The goal here is to find, among 9 films that contain indium, a crystal with an ionisation energy of 6.249 eV, within 0.070 eV. Each candidate is calculated separately with HSE06@PBE in GPAW. For the structure relaxation, PBEsol was used, which is not the method behind the values shown here.

For each candidate we already have the band gap from previous calculations:

```
candidate         crystal structure                     film  band gap (eV)
AlInAsP(010)                     Cc                   12.2 Å           1.84
Al2In3As2P3(010)                 Cm                    8.2 Å           1.96
AlIn3N4(10-10)                    –  12 Å, Al at the surface           1.13
Al2GaInO6(10-10)              P-3m1                    8.2 Å           3.32
InHO2(100)                   Pmn2_1                    6.6 Å           3.39
GaInS3(10-10)                   R32                    5.5 Å           3.03
GaInO3(0001)                    R-3                    4.7 Å           2.90
AlInP2(11-20)                  P3m1                   14.0 Å           1.97
InP(10-10)                 wurtzite                    7.2 Å           1.83
```

The choice of candidate is guided by earlier results for films that contain indium, in which a larger band gap mostly came with a higher ionisation energy.

We begin with Al2GaInO6(10-10). Its ionisation energy comes out as 7.325 eV. The value lies above the target. We therefore choose a crystal with a smaller band gap, namely AlInP2(11-20) (1.97 eV), which gives 5.733 eV. That is too low. Moving to a larger band gap, we take GaInO3(0001), whose band gap is 2.90 eV. Its result is 6.568 eV. After three runs, the search ends without a match. From the results so far and the rule that guided the search, the crystal we are looking for should have a band gap between 1.97 eV and 2.90 eV. However, none of the untried candidates falls in that range. The closest result was that of GaInO3(0001), at 6.568 eV.